Finding the strain along [100] under uniaxial stress that gives SnSiO4 (Cmmm) the wanted uniaxial stress

The question is at which strain along [100] under uniaxial stress the uniaxial stress of SnSiO4 (Cmmm) reaches 3.853 GPa, within 0.400 GPa. We answer it with PBE+D3 calculations in SIESTA 5.4.2. The set of possible runs is limited to -1, -0.5, +0.5 and +1 %.

The first run, at -0.5 %, gives -1.922 GPa. The value so far is too low. We know that more stretching needs more tensile stress, so the next setting should lie on the side that corrects this. That points to +1 %, which gives 3.737 GPa. Since this is within the tolerance of the target value, there is no need for another run.